We want to find which of 10 crystals that contain cobalt has a maximum zone-centre phonon frequency without LO shift of 238.1 cm⁻¹, within 10.0 cm⁻¹. We calculate the maximum zone-centre phonon frequency without LO shift for one candidate at a time with PBEsol in VASP.

Each candidate's mean nearest-neighbour distance is known from earlier calculations. The values are as follows.

```
candidate	mean nearest-neighbour distance (Å)
Ta2CoRu (P4/mmm)	2.6532
Co2NiRh (Pmm2)	2.4781
FeCoO2 (P4/mmm)	2.0941
CoNiRu2Si4 (Cmmm)	2.4641
Al5Co (I4/mcm)	2.4891
FeCo2Pt (Pmmm)	2.4712
Co3PdSi3Ge (R3)	2.3428
Al2CoCu (Heusler)	2.5009
TaAlCo2 (P4/mmm)	2.4995
CoPtSn4 (P4/mmm)	2.6910
```

Earlier results show a trend for crystals that contain cobalt. When their mean nearest-neighbour distance is larger, their maximum zone-centre phonon frequency without LO shift is mostly lower, so I let this guide the choice.

1. The first candidate is Co3PdSi3Ge, and its maximum zone-centre phonon frequency without LO shift is 398.6 cm⁻¹.
2. This is above the target, so we pick a crystal with a larger mean nearest-neighbour distance next: Ta2CoRu, with a mean nearest-neighbour distance of 2.6532 Å. It gives 166.8 cm⁻¹.
3. From a linear estimate based on the last two results, we expect the target near a mean nearest-neighbour distance of 2.5577 Å. The nearest remaining candidate is Al2CoCu, at 2.5009 Å, which yields 331.3 cm⁻¹.

For the target of 238.1 cm⁻¹, the rule and the results so far narrow the mean nearest-neighbour distance to the range between 2.5009 Å and 2.6532 Å. None of the remaining candidates lies in that range, so the search finds no crystal. Ta2CoRu's value of 166.8 cm⁻¹ is the closest I obtain.